At which strain along [001] under uniaxial stress does the density of WMoN2 (Pmm2) come to 12.443 g/cm³, within 0.005 g/cm³? This was determined from PBE calculations in VASP 6.6.1. Apart from -1.5, -1, -0.5 and 0 %, no settings are accessible to the runs.

A first calculation was made at −1 %, giving 12.475 g/cm³.

The value so far is too high. Since stretching a crystal usually lowers its density, the next run uses −0.5 %, which gives 12.440 g/cm³. With this, the tolerance is satisfied and the search was stopped.